Adjusting pressure to reach a target minimum direct gap in GaAlN2 (R-3m)

We want the pressure at which GaAlN2 (R-3m) has a minimum direct gap of 3.02 eV, to within 0.02 eV. The runs below use LDA in Quantum ESPRESSO. For this question, the choice is limited to 0, 3, 6 and 12 GPa, since those are the only settings at which runs are possible.

Run 1 is at 0 GPa and yields 2.82 eV. Starting from an extreme setting, the first result was too low. Settings on that side are exhausted by definition, so we move inward to 6 GPa. The result there is 3.01 eV. That meets the target within the tolerance, which ends the search after two runs.